**The biaxial strain in the (111) plane at which NaBr (rock salt) reaches a given density**

The runs below search for the biaxial strain in the (111) plane that gives NaBr (rock salt) a density of 3.216 g/cm³, allowing 0.006 g/cm³ either way. They were done with PBEsol in VASP 6.6.1. The settings covered by the runs are 0, +1, +2 and +3 %. No other settings can be checked with this data.

The first setting tried is 0 %, and the result is 3.301 g/cm³. We know that stretching a crystal usually lowers its density. With the value so far too high, the next run is placed at +2 %. It gives 3.234 g/cm³.

Drawing a straight line through the last two results puts the target near +2.5 %. The closest setting that can be used is +3 %, and it gives 3.203 g/cm³. The results for +2 % and +3 % bracket the target of 3.216 g/cm³. These are neighbouring settings, and neither gives a result inside the tolerance. The best available is +3 %, which gives 3.203 g/cm³. Drawing a straight line between the two results, the target would be reached at about +2.6 %.